Search over biaxial strain in the (001) plane for a chosen shear modulus in GaB2PN2 (I-4m2)

Search over the biaxial strain in the (001) plane for GaB2PN2 (I-4m2), target shear modulus 137 GPa, tolerance 1 GPa. Method PBEsol, program Quantum ESPRESSO. The calculations can be done at 0, +1.2, +2.4 and +3.6 % and at no other settings.

Starting at 0 %, the result is 164 GPa.

The starting setting was the end of the available range, and its value was too high. The search can move in one direction only. Next: +2.4 %, giving 151 GPa.

Still short of the target. Next run further on, at +3.6 %: 137 GPa.

The target was 137 GPa, and this result is within tolerance. Done.